Finding the biaxial strain in the (0001) plane at which Ga2AsP (R3m) reaches a wanted band gap

For Ga2AsP (R3m), we ask which biaxial strain in the (0001) plane gives a band gap of 1.15 eV, with a tolerance of 0.04 eV, and answer it with SCAN runs in GPAW. Runs can be performed at -1, 0, +1 and +2 %, but not at any intermediate setting.

The first calculation, at 0 %, yields 1.35 eV. The value is above the target. A second run at +2 % is needed to find the direction, and gives 1.02 eV.

Drawing a straight line through the latest two points puts the target near +1.2 %. At +1 %, the closest setting, the result is 1.23 eV. The search ends without a match. Results for +1 % and +2 %, two adjacent settings, enclose 1.15 eV but both miss the tolerance. We report +1 %, at 1.23 eV, as the closest, and estimate from a straight line that the target would be reached at about +1.4 %.